This section determines the biaxial strain in the (100) plane at which the volume per atom of GaInCdO4 (Imma) reaches 12.944 Å³, within 0.020 Å³. The question is answered by calculations with PBE in VASP 6.6.1. Calculations can be performed only at the following settings: -2.25, -1.5, -0.75 and 0 %.

A first calculation is carried out at 0 % and returns 13.197 Å³. The result so far is too high. The relation that stretching a crystal usually gives it more volume determines the side on which the search continues, and the calculation at -1.5 % yields 12.997 Å³. Although the previous step moved toward the target, it fell short. The search continues further at -2.25 %, which yields 12.903 Å³. The target of 12.944 Å³ is bracketed by the results for -2.25 % and -1.5 %, which are neighbours among the available settings, and neither is within the tolerance. The setting -2.25 % comes nearest, with 12.903 Å³, and a straight-line interpolation suggests that the target corresponds to about -1.92 %.

The complete set of runs is given in the table below, in chronological order.

```
strain (%)  volume per atom (Å³)
0                         13.197
-1.5                      12.997
-2.25                     12.903
```